Calculations with GFN1-xTB in tblite serve to establish the pressure at which GaInP2 (R3m) attains a lattice parameter a of 4.068 Å, within 0.001 Å. The available runs are restricted to the settings 0, 0.5, 1 and 1.5 GPa.

Starting at 0 GPa, the calculation returns 4.077 Å. The last value was too high. Because pressure usually shortens the lattice parameters, the search continued at 0.5 GPa, where the value is 4.067 Å. The result agrees with the target of 4.068 Å within the tolerance, so no further run is needed. An interpolation between the runs gives about 0.450 GPa for exactly 4.068 Å.